## Tuning the band gap of Sb2Te2Se (single layer) by biaxial strain in its plane

Which biaxial strain in its plane gives Sb2Te2Se (single layer) a band gap of 0.615 eV, within 0.020 eV? Runs with PBE+D3(BJ) in GPAW settle it. Before these calculations, each structure was relaxed with PBEsol. Runs are possible only at the following settings: 0, +1, +2 and +4 %.

A run at 0 % yields 0.951 eV. Starting at the extreme setting left a value that is too high. Every remaining setting lies on one side. The next run uses +2 % and gives 0.783 eV.

By a straight line through the last two points, the target lies at about +4.0 %. +4 % is the nearest setting and gives 0.624 eV. This meets the target of 0.615 eV within the tolerance, and the search ends after three runs.